The aim is to identify which of 10 crystals that contain tin has a minimum direct gap of 2.500 eV, to within 0.100 eV. The minimum direct gap is calculated with r2SCAN in VASP 6.6.1, one candidate at a time. Prior to these calculations, the crystal structures were relaxed with r2SCAN+D3(BJ). For all candidates, the mean atomic mass is known in advance and is given below.

| candidate | structure | mean atomic mass (u) |
|---|---|---|
| ZrSn2SeS5 | P3m1 | 63.10 |
| SnH9C3I | P2_1/m | 20.77 |
| SnH4N2F2 | C2/m | 20.97 |
| SnO2 | P6_3mc | 50.24 |
| SnSe2 | R-3m | 92.22 |
| SnO | Pmn2_1 | 67.35 |
| SnO2 | CdI2 type | 50.24 |
| SnSe2 | P6_3mc | 92.22 |
| SnS2 | I-42d | 60.94 |
| PtSnS4 | P3m1 | 73.67 |

Earlier results for crystals that contain tin show that those with a higher mean atomic mass mostly have a smaller minimum direct gap. This tendency guides the choice of candidates here.

As the first candidate, SnSe2 (P6_3mc) is calculated, yielding a minimum direct gap of 1.028 eV. Since the result falls short of the target, the next candidate is chosen with a lower mean atomic mass. This is ZrSn2SeS5, with a mean atomic mass of 63.10 u, and its calculation yields 1.502 eV. The result is below the target, which points to a crystal with a lower mean atomic mass. For SnO2 (CdI2 type), with a mean atomic mass of 50.24 u, the value obtained is 2.555 eV. The deviation from the target lies within the tolerance. This crystal is accordingly the one sought, found after three runs.